**Screening crystals with the spinel structure by their mean nearest-neighbour distance**

The goal is a mean nearest-neighbour distance of 1.8752 Å, within 0.0300 Å, found among 9 crystals with the spinel structure. The mean nearest-neighbour distance of each candidate is calculated in turn with PET-OMat-S in UPET. The candidates and their known mean atomic mass are as follows.

```
candidate,mean atomic mass (u)
Sc2ZnS4,40.5
AlFe2O4,29.0
V2CuS4,42.0
Li2WO4,37.4
MgSc2S4,34.6
Co2CuS4,44.2
MgIn2Se4,81.4
AlNi2O4,29.8
Cr2AgTe4,103.2
```

For crystals with the spinel structure, the mean atomic mass and the mean nearest-neighbour distance have mostly risen together in earlier results. So we pick candidates with that in mind.

1. The first candidate is MgIn2Se4. Its mean nearest-neighbour distance comes out at 2.6714 Å.
2. That is above the target. A crystal with a lower mean atomic mass should help, so AlFe2O4 (29.0 u) is next, giving 1.8911 Å.

This crystal meets the target, and we stop.